Screening of films with (001) faces that contain oxygen for a target electron affinity

An electron affinity of 2.3 eV, within 0.1 eV, is the target for a search among 9 films with (001) faces that contain oxygen. The calculations use RPBE in SIESTA, one candidate after another. Before these calculations, the structures had been relaxed with PBEsol.

From earlier calculations, the candidates have the following values of band gap:

| candidate | crystal structure | film | band gap (eV) |
|---|---|---|---|
| HfO2(001) | rutile | 9.6 Å | 4.1 |
| LiAlO2(001) | P4_12_12 | 7.8 Å | 3.9 |
| ZrO2(001) | P2_1/c | 7.8 Å | 3.9 |
| Mg4ZnO5(001) | Immm | 7.5 Å | 1.7 |
| YNbO4(001) | P2/c | 7.9 Å | 3.5 |
| Al4SiO8(001) | C2/m | 22.1 Å | 2.7 |
| KBrO4(001) | I4_1/a | 6.5 Å | 3.4 |
| ZrHfO4(001) | P2/c | 10.6 Å | 3.3 |
| GeSnO4(001) | P2_1/c | 7.4 Å | 0.9 |

Earlier results for films with (001) faces that contain oxygen show that those with a larger band gap mostly have a smaller electron affinity. This guides the choice among the candidates. The first candidate is HfO2(001), with an electron affinity of 1.5 eV. To raise the result, a crystal with a smaller band gap is taken: YNbO4(001) (3.5 eV). Its result is 3.2 eV. To lower the result, a crystal with a larger band gap is taken: LiAlO2(001) (3.9 eV). Its result is 2.3 eV. The result lies within the tolerance, so this crystal is the one sought. The search took three runs.